At what pressure does the minimum direct gap of CdTe (zinc blende) come to 1.332 eV, within a tolerance of 0.020 eV? This is settled by calculations at the GLLB-SC level in GPAW. All structures had been relaxed beforehand at the r2SCAN level. Calculations are, however, available only at 0, 1, 2, 3 and 4 GPa, so the answer must be drawn from these settings alone.

The first run, at 3 GPa, gives 1.583 eV. To learn how the value responds, a second calculation is carried out at 2 GPa, the first having come out too high. It yields 1.508 eV. On a linear estimate, the target should be met at approximately -0.3 GPa. The closest setting on offer is 0 GPa, and there the result is 1.333 eV. The target of 1.332 eV is thereby met to within the tolerance, and the search stops here.